The question was which of these 10 point defects in crystals that contain germanium has a substitution energy of 0.544 eV, give or take 0.100 eV. I ran the candidates one by one with PBE in CP2K.

Here is the change in volume per atom of each candidate from earlier calculations.

```
candidate	crystal structure	defect	change in volume (%)
GeC	zinc blende	As-doped, cell of 32 atoms	4.4
ZrGeTe	P4/nmm	P-doped, cell of 24 atoms	-2.0
Si7Ge	R3	Al-doped, −1.5% biaxial strain in the (0001) plane, cell of 32 atoms	0.0
SiGe3	P6_3mc	As-doped, −1.6% biaxial strain in the (0001) plane, cell of 32 atoms	0.4
Ge2SnTe2Se	P3m1	S-doped, cell of 24 atoms	-2.0
Hf2GeSnO8	Immm	Ta-doped, cell of 36 atoms	0.5
Si3Ge3N8	Pm	Sb-doped, cell of 28 atoms	3.8
SiGe2Sn	P3m1	Al-doped, cell of 36 atoms	0.3
Ge15Sn	Cm	P-doped, cell of 32 atoms	-0.4
GeSn	zinc blende	Al-doped, cell of 32 atoms	-1.5
```

For point defects in crystals that contain germanium, earlier results show a clear trend. A larger change in volume per atom usually means a higher substitution energy. So I picked candidates with that in mind.

First up was Al-doped SiGe2Sn. The result was -0.349 eV. That falls short. A crystal with a larger change in volume per atom should help, so I ran Ta-doped Hf2GeSnO8, whose change in volume per atom is 0.5 %. It gave 2.170 eV. That is too high, so I picked a crystal with a smaller change in volume per atom: As-doped SiGe3, at 0.4 %. It gave 0.515 eV. This one fits, so I stopped here.